Task: find which of 12 crystals of space group C2/m has a formation energy of -0.362 eV/atom, within 0.090 eV/atom. The formation energy is calculated for one candidate at a time, with PBEsol in CP2K. Volume per atom for each candidate, known from earlier calculations:

```
candidate,volume per atom (Å³)
HfTi3S8,18.98
In2Pd3Bi2,21.99
MgV2O6,13.01
Zr2WSnS8,22.37
TiRuSb2O6,12.37
Nb2Se5,31.09
HfTi3O8,10.85
LaLuS3,23.91
Tl2BiSbTe4,33.90
Co2NiIrSi8,13.30
AlCu,13.86
Sc2AlN3,10.34
```

Guide for the choice: among crystals of space group C2/m, a larger volume per atom has mostly come with a higher formation energy in earlier results.

Tl2BiSbTe4 is calculated first and gives -0.243 eV/atom. The result is above target. We move to a smaller volume per atom and pick Nb2Se5 (31.09 Å³). Result: -0.330 eV/atom. This is the crystal that was looked for. The search ends after two runs.